Search for the biaxial strain in the (001) plane at which AlIn7As8 (Pmm2) reaches a set density

At which biaxial strain in the (001) plane does the density of AlIn7As8 (Pmm2) come to 5.324 g/cm³, within 0.008 g/cm³? I settle this with PET-OMAD-S calculations in UPET 0.3.1. The protocol allows runs at 0, +1.5, +3 and +4.5 % and at no other settings.

My first calculation is at 0 %, with a result of 5.390 g/cm³. The last run left the value too high. Given that stretching a crystal usually lowers its density, the next setting should be +3 %. With it I get 5.268 g/cm³.

The linear estimate from the last two runs is about +1.6 %. The closest setting is +1.5 %. It gives 5.323 g/cm³. That meets the target of 5.324 g/cm³ within the tolerance, and the search ends after three runs.